We want the biaxial strain in the (0001) plane at which the volume per atom of KSrCO3F (P-6m2) comes to 15.89 Å³, give or take 0.04 Å³. Calculations with PET-OMAD-S in UPET 0.3.1 should tell us. For this study, runs are limited to -3, -2, -1 and 0 %, with nothing in between.

Starting point: −2 %, which gives 15.37 Å³. So far the result is too low. We know that stretching a crystal usually gives it more volume, so that points to −1 % as the next setting. It gives 15.63 Å³. From the last two runs, a linear estimate lands at about 0.0 %. The closest setting we can use is 0 %. Result: 15.89 Å³. Good enough: it is inside the tolerance band around 15.89 Å³, so no further runs are needed.

To keep things easy to follow, all runs so far are collected below in the order they were done.

<table>
<tr><th>strain (%)</th><th>volume per atom (Å³)</th></tr>
<tr><td>−2</td><td>15.37</td></tr>
<tr><td>−1</td><td>15.63</td></tr>
<tr><td>0</td><td>15.89</td></tr>
</table>